For HfO2 (P4_2/nmc), the band gap depends on the biaxial strain in the (001) plane. Runs with G0W0@LDA in ABINIT find the biaxial strain in the (001) plane that gives 6.504 eV, within 0.010 eV. Before these calculations, the structures had been relaxed with PBEsol. The available settings are 0, +0.5, +1 and +1.5 %. No other setting can be run.

The first run, at +1.5 %, gives 6.266 eV. The value from the first run is too low. That run used an extreme setting, so only one direction is left. We take +1 % next. The result is 6.357 eV. A straight line through the last two runs reaches the target at about +0.19 %. The nearest available setting is 0 %. It gives 6.505 eV. This is close enough. The search stops.

The runs are collected in the table below. The order is that of execution.

| strain (%) | band gap (eV) |
|---|---|
| 1.5 | 6.266 |
| 1 | 6.357 |
| 0 | 6.505 |